Looking for the right density among crystals of space group C2/m that contain nitrogen

The question is which of 9 crystals of space group C2/m that contain nitrogen reaches a density of 5.3 g/cm³, give or take 0.1 g/cm³. Each candidate gets its own MACE-MPA-0 calculation in MACE.

We already have the mean atomic mass for every candidate, listed below.

```
candidate	mean atomic mass (u)
Zr2Si3GeN8	32.24
Mg2ZnC3N6	19.51
Zr5HfN6	59.89
Sc3AlGa2N6	32.11
Sc2AlN3	26.49
Sr2LaTaN4	68.89
Sc3InN4	38.21
YAlInN3	45.45
ZrHfTi4N6	45.44
```

Looking at earlier results for crystals of space group C2/m that contain nitrogen, we see that a higher mean atomic mass usually comes with a higher density. That tells us where to look. First up is ZrHfTi4N6: 7.2 g/cm³. Too high. Next is Sc2AlN3, whose mean atomic mass is lower at 26.49 u, and it gives 4.2 g/cm³. Fitting a straight line through the last two results, we'd want a mean atomic mass of roughly 33.44 u. Zr2Si3GeN8 comes closest among the rest at 32.24 u. It gives 5.0 g/cm³. Since the result is below the target, we pick Sc3InN4 with its higher mean atomic mass of 38.21 u. That gives 5.4 g/cm³. This one meets the target of 5.3 g/cm³ within the tolerance, which makes it the crystal we were after.